Which of the crystals that contain titanium came closest to the wanted formation energy

Which of 14 crystals that contain titanium had a formation energy of -2.06 eV/atom, within 0.10 eV/atom? To find out, we calculated the formation energy of one candidate at a time, using PBEsol in Quantum ESPRESSO 7.5. Earlier calculations had given us the mean nearest-neighbour distance for each candidate. The table below lists them.

| candidate | mean nearest-neighbour distance (Å) |
|---|---|
| TiAlCoCu (Pmm2) | 2.40 |
| ZrTiNb2Si4 (Pmm2) | 2.60 |
| TiNbV2O8 (Pmmm) | 1.95 |
| BaTiGaIr (F-43m) | 2.91 |
| Hf3Ti2N5 (I4/mmm) | 2.17 |
| Zr2HfTiSe8 (R3m) | 2.63 |
| Ti4AlCdC2 (P-6m2) | 2.30 |
| Ca2TiVO6 (P4/mmm) | 2.05 |
| TiTaNbC3 (P-3m1) | 2.19 |
| TiGe (P4/nmm) | 2.56 |
| TiV4Mo (F-43m) | 2.60 |
| ZrTiCN (R3m) | 2.19 |
| Ti2NbB6 (R-3m) | 1.96 |
| TiWO4 (Pmmm) | 1.96 |

From earlier results we knew that, for crystals that contain titanium, the formation energy mostly rose with the mean nearest-neighbour distance. So when we needed a higher formation energy, we looked at candidates with a larger mean nearest-neighbour distance. We started with TiGe. Its formation energy was -0.50 eV/atom. We were above the target. Following the rule of thumb, we tried Ca2TiVO6, whose mean nearest-neighbour distance of 2.05 Å is smaller. The result was -3.01 eV/atom. The last value was too low, so we looked for a larger mean nearest-neighbour distance. With 2.30 Å, Ti4AlCdC2 fit, and it gave -0.69 eV/atom. A straight line through the last two results put the target at a mean nearest-neighbour distance of about 2.15 Å. Of the candidates left, Hf3Ti2N5 came nearest (2.17 Å), and it gave -1.93 eV/atom. After four runs, the search ended without finding the crystal. The results, together with the rule we followed, put its mean nearest-neighbour distance between 2.05 Å and 2.17 Å. None of the remaining candidates lay in that window. The nearest value we obtained was -1.93 eV/atom, for Hf3Ti2N5.